Matching a target surface energy within a set of films with (11-20) faces that contain nitrogen

In this protocol the surface energy of 9 films with (11-20) faces that contain nitrogen is calculated one crystal after the other with SevenNet-0 in SevenNet until one of them reaches 1.16 J/m² within 0.04 J/m².

Earlier calculations provide the mean nearest-neighbour distance for every candidate, and these values are collected in the table below.

```
candidate         crystal structure   film  mean nearest-neighbour distance (Å)
ScN(11-20)                 P6_3/mmc  5.5 Å                                 2.03
MgGeN2(11-20)                  P3m1  9.6 Å                                 1.87
Hf2CN4(11-20)                 P-3m1  7.0 Å                                 1.69
AlGaIn2N4(11-20)               P3m1  6.7 Å                                 1.96
CaCN2(11-20)                   R-3m  5.6 Å                                 1.52
TiNbCN(11-20)                   R3m  9.2 Å                                 2.08
AlWN2(11-20)                   P3m1  6.0 Å                                 1.91
InN(11-20)                 wurtzite  5.3 Å                                 2.11
Nb2CN(11-20)                   R-3m  9.4 Å                                 2.14
```

In earlier results for films with (11-20) faces that contain nitrogen, those with a larger mean nearest-neighbour distance have mostly shown a higher surface energy too, and the selection of candidates relies on this. The calculation for ScN(11-20), the first candidate, yields 1.25 J/m². To bring the value down toward the target, a crystal with a smaller mean nearest-neighbour distance is chosen next: AlGaIn2N4(11-20), at 1.96 Å, which gives 1.16 J/m². Since the value falls inside the tolerance, the search ends here with this crystal as the one sought.